Suppose we need a crystal with an elastic constant C13 of 53.62 GPa, within 5.00 GPa, and we have 16 crystals that contain carbon to choose from. The elastic constant C13 is calculated with PET-OMat-S in UPET 0.3.1, one candidate at a time.

The table below lists the formation energy of all candidates, taken from calculations done earlier.

```json
[
  {"candidate": "Nb2Cr2C3 (I4/mmm)", "formation energy (eV/atom)": -0.09},
  {"candidate": "Hf3TaC4 (R-3m)", "formation energy (eV/atom)": -0.95},
  {"candidate": "Zr5TaSi2C4 (P-3m1)", "formation energy (eV/atom)": -0.83},
  {"candidate": "Si14GeC (P-4m2)", "formation energy (eV/atom)": 0.07},
  {"candidate": "TiWC2 (P3m1)", "formation energy (eV/atom)": 0.04},
  {"candidate": "TaWCN (P4/mmm)", "formation energy (eV/atom)": -0.24},
  {"candidate": "TiNbCN (I4_1md)", "formation energy (eV/atom)": -1.07},
  {"candidate": "TiIn3C3 (P6_3/mmc)", "formation energy (eV/atom)": 0.75},
  {"candidate": "Ti2W2CN (I-4m2)", "formation energy (eV/atom)": -0.53},
  {"candidate": "ZrNbCN (P3m1)", "formation energy (eV/atom)": -1.05},
  {"candidate": "Cs4AgRhC4 (P-3m1)", "formation energy (eV/atom)": 0.19},
  {"candidate": "VSi4C5 (R3m)", "formation energy (eV/atom)": -0.13},
  {"candidate": "Ru4SiC3 (R3)", "formation energy (eV/atom)": 0.41},
  {"candidate": "SnC5N8 (I-4)", "formation energy (eV/atom)": 0.56},
  {"candidate": "TaNb2Cr3C6 (P-6)", "formation energy (eV/atom)": 0.13},
  {"candidate": "Ti3V2C2N3 (R3m)", "formation energy (eV/atom)": -1.20}
]
```

Earlier results for crystals that contain carbon show that those with a higher formation energy mostly have a lower elastic constant C13, and we can use this to guide our choice.

1. For TiNbCN, the first candidate, the result is 133.81 GPa.
2. This is too high, so we next try a crystal with a higher formation energy: TiWC2, whose formation energy is 0.04 eV/atom. It gives 92.88 GPa.
3. Since the result is too high, the next candidate should have a higher formation energy. Ru4SiC3, at 0.41 eV/atom, gives 94.35 GPa.
4. Contrary to the rule, Ru4SiC3 takes us further from the target. Clearly the formation energy alone does not decide the outcome, so we carry on. To bring the value down toward the target, we pick a crystal with a higher formation energy, namely TiIn3C3 with 0.75 eV/atom. It yields 57.08 GPa.

Since this result falls within the tolerance, we have found the crystal that matches 53.62 GPa, after four runs.